ZnSe (wurtzite): finding the share of Zn replaced by Hg that gives the wanted mean nearest-neighbour distance

Here we look for a share of Zn replaced by Hg that brings the mean nearest-neighbour distance of ZnSe (wurtzite) to 2.440 Å. The tolerance is 0.010 Å. The runs use PBEsol in the unnamed code. Only a fixed set of settings can be run: 0, 25, 50, 75 and 100 %.

The first run, at 25 %, gives 2.466 Å. That is too high. One run does not tell us which way to go, so we try a second setting, 75 %. It gives 2.549 Å. Using a straight line through the last two runs, we expect the target near 9 %. The closest setting is 0 %, and it gives 2.439 Å. Good, that is within the tolerance. No more runs are needed.